For 10 crystals of space group P-6m2, the density of states near the Fermi level is computed candidate by candidate with PBE in SIESTA until one reaches 0.351 states/eV per atom within 0.009 states/eV per atom. The calculations used structures relaxed at the LDA level.

The candidates and their known mean atomic mass:

| candidate | mean atomic mass (u) |
|---|---|
| Al6CoCu | 36 |
| Ag3Ge | 99 |
| Al6NiCu | 36 |
| TiMoN2 | 43 |
| Ti4CdSnC2 | 56 |
| Ti4AlGeC2 | 39 |
| Hf2Nb3N5 | 71 |
| Nb3Cr2N5 | 45 |
| ZrHfN2 | 74 |
| Hf4AlGeC2 | 105 |

Earlier results for crystals of space group P-6m2 show that a higher mean atomic mass mostly accompanies a lower density of states near the Fermi level. This trend guides the choice of candidates. Starting with Ti4AlGeC2, the density of states near the Fermi level is 0.376 states/eV per atom. The next candidate, TiMoN2, has a higher mean atomic mass of 43 u, chosen because the last result was too high. Its result is 0.564 states/eV per atom. TiMoN2 departs from the assumed trend, so factors other than mean atomic mass also contribute. The search continues. Since the result is too high, the next candidate has a higher mean atomic mass. Hf4AlGeC2, with 105 u, gives 0.350 states/eV per atom. This crystal meets the criterion. The search ends after three runs.